In this example we wanted to know at which thickness of a film with (010) faces the density of states near the Fermi level of Nb2AsP (Imm2) reached 0.9 states/eV per atom, within 0.1 states/eV per atom. We answered this with r2SCAN calculations in the unnamed plane-wave code. We restricted ourselves to 5.1, 8.5, 11.9 and 15.3 Å, because no calculations could be carried out at any other setting.

Our first run was at 11.9 Å. It gave 0.5 states/eV per atom. We were below the target and did not yet know the direction, so we tested 15.3 Å. The result was 0.4 states/eV per atom. Because the last step went the wrong way, we turned around and tried 8.5 Å. The result was 0.7 states/eV per atom. The last step went the right way but not far enough. We moved further, to 5.1 Å, and got 0.9 states/eV per atom. This was within the tolerance, so the search stopped here.